One of 12 crystals that contain silicon with a minimum direct gap of 8.187 eV, within a tolerance of 0.300 eV, is sought. The candidates are calculated in turn with PBE0@PBE, using GPAW 26.7.0. All calculations were performed on structures that had been relaxed with r2SCAN beforehand.

Values of the mean atomic mass, known beforehand for every candidate, are collected in the following table.

```
candidate   structure  mean atomic mass (u)
Sr3Si2P4         C2/c                 49.21
Si7Ge           I-42m                 33.65
ZnCdSiGeO6         R3                 37.45
Tl2SiF6         Fm-3m                 61.20
SiGe            P-3m1                 50.36
Zn4SiSnO8         I-4                 38.31
Si2SnN4          Imma                 32.99
Sr3Si2As4        C2/c                 68.75
SiO2         P4_12_12                 20.03
CaLi2SiO4       I-42m                 18.25
SiGe             Pmm2                 50.36
HfSiC2         P6_3mc                 57.65
```

For crystals that contain silicon, a higher mean atomic mass has mostly been found to go with a smaller minimum direct gap in earlier results, and the choice of the next candidate is guided accordingly.

The calculation is first performed for Sr3Si2P4, yielding a minimum direct gap of 2.521 eV. This result is too low, so a crystal with a lower mean atomic mass is taken next: SiO2, with a mean atomic mass of 20.03 u. It gives 8.295 eV. With this, the crystal that was sought has been found.